## Tuning the volume per atom of AlBPN (P-6m2) by strain along [11-20] under uniaxial stress

Target: volume per atom of 14.31 Å³ for AlBPN (P-6m2), within 0.01 Å³. Setting to vary: strain along [11-20] under uniaxial stress. Calculations with PET-OMat-S+D3(BJ) in UPET 0.3.1. We can compute at 0, +1, +2 and +3 % and at no other settings.

Started at 0 %. Result: 14.08 Å³.
+2 % is next, because stretching a crystal usually gives it more volume and the value so far is too low. It gives 14.23 Å³.
By a straight line through the last two points, the target lies at about +3.1 %. The run at +3 %, the closest setting available, gives 14.31 Å³.
This meets the target of 14.31 Å³. Done after three runs.